Aim: find which of 13 crystals of three elements has an effective electron mass of 0.43 mₑ, within 0.04 mₑ. The effective electron mass is calculated with PW91 in SIESTA, one candidate at a time.

For each candidate, earlier calculations provide the minimum direct gap. These values are listed below.

```
candidate             minimum direct gap (eV)
Na3CuCl4 (P-43m)                         2.01
AlInAs2 (R3m)                            0.34
NaBiSe2 (R-3m)                           1.28
KClO4 (I4_1/a)                           5.08
Al3Sb2As (I-4m2)                         0.93
Ti2N2O (Cmc2_1)                          2.12
K4AgCl5 (Immm)                           3.01
LuTaO4 (P2_1)                            3.23
Na3BrCl2 (P-6m2)                         3.99
Y2InN3 (P-3m1)                           1.94
Rb4AgCl5 (Immm)                          2.88
ScH2F (P4/mmm)                           2.22
NaLiS (half-Heusler)                     3.07
```

Among crystals of three elements, a larger minimum direct gap mostly goes with a larger effective electron mass, according to earlier results. We use this to choose the next candidate.

First candidate: Rb4AgCl5. Its effective electron mass comes out at 0.56 mₑ. This is too high. The next choice is Ti2N2O, whose minimum direct gap is smaller, at 2.12 eV. It gives 0.94 mₑ. The result for Ti2N2O moved away from the target. This goes against the rule of thumb. So the minimum direct gap is not all that counts. The search goes on. Since the value lies above the target, Al3Sb2As is chosen next for its smaller minimum direct gap of 0.93 eV. It yields 0.10 mₑ. A linear estimate places the target near a minimum direct gap of 1.40 eV. The next candidate is NaBiSe2 (1.28 eV), the closest of those remaining, with a result of 0.17 mₑ. This is too low. The next choice is Na3CuCl4, whose minimum direct gap is larger, at 2.01 eV. It gives 0.43 mₑ. This crystal meets the target. The search is complete.